Our aim is a lattice parameter a of 13.074 Å for Ta3NbCN3 (Cm), within 0.006 Å, by choosing the pressure. We find the right setting through PBEsol calculations done with VASP. Calculations can be run only at the settings 0, 3, 6 and 12 GPa.

We begin at 0 GPa, which gives 13.134 Å. The result is too high. Physics helps with the next choice here: pressure usually shortens the lattice parameters. Following this, we move to 3 GPa, which gives 13.107 Å. If we draw a straight line through the last two results, it meets the target near 6.7 GPa. We therefore run at 6 GPa, the closest available setting, and obtain 13.078 Å. The result is within the tolerance of the target value, so no further runs are needed. In total the search took three runs.